The question is at which share of Zn replaced by Cd the Debye temperature of ZnS (zinc blende) reaches 313.1 K, within 6.0 K. We answer it with PBE calculations in VASP. For this question, the choice is limited to 0, 25, 50, 75 and 100 %, since those are the only settings at which runs are possible.

Starting at 50 %, we obtain 274.3 K. Since the value is too low and one run says nothing about direction, we add a run at 0 %, which yields 344.3 K.

A straight line through the last two runs reaches the target at about 22 %. The nearest available setting is 25 %, which gives 309.2 K. That meets the target within the tolerance, which ends the search after three runs.